This search looks for the biaxial strain in its plane that brings the band gap of Bi2Te3 (single layer) to 1.104 eV, to within 0.009 eV, using PBE in FLEUR MaX-R8.1. All values refer to crystal structures that were relaxed beforehand with PBEsol. Runs are available at -1, -0.5, 0, +0.5 and +1 % and at no other settings.

To begin with, a run at 0 % gives 1.026 eV.

The result lies below the target. To find out which way to go, a second run is made at −0.5 %, and it gives 1.078 eV.

The direction was right and the distance too short. Going on to −1 % gives 1.105 eV.

The result sits close enough to the target to count as a hit, and the search finishes after three runs.